This section searches 8 crystals that contain neodymium for one whose formation energy is -0.70 eV/atom, within 0.10 eV/atom. Each candidate is calculated separately with PBEsol in VASP 6.6.1.

The following table gives the known mean atomic mass of every candidate.

| candidate | mean atomic mass (u) |
|---|---|
| NdInSO (P4/nmm) | 76.8 |
| NdFeS3 (cubic perovskite) | 59.3 |
| NdAlO3 (R-3c) | 43.8 |
| LaNd3Zr4O14 (R-3m) | 52.8 |
| CsNdNi4As4 (C2/m) | 81.2 |
| NdAu2Si2 (I4/mmm) | 118.9 |
| NdAu2Ge2 (I4/mmm) | 136.7 |
| NdAu2Sn2 (I4/mmm) | 155.1 |

For crystals that contain neodymium, a higher mean atomic mass has in earlier results usually been accompanied by a higher formation energy. The next candidate was selected accordingly. The first candidate is LaNd3Zr4O14, with a calculated formation energy of -3.56 eV/atom. This result is too low, so a crystal with a higher mean atomic mass is taken next: NdAu2Ge2, with 136.7 u. It gives -0.59 eV/atom. Since the result is too high, NdAu2Si2 is chosen next for its lower mean atomic mass of 118.9 u. Its calculated value is -0.68 eV/atom. Its value lies within the tolerance, and it is thus the crystal sought.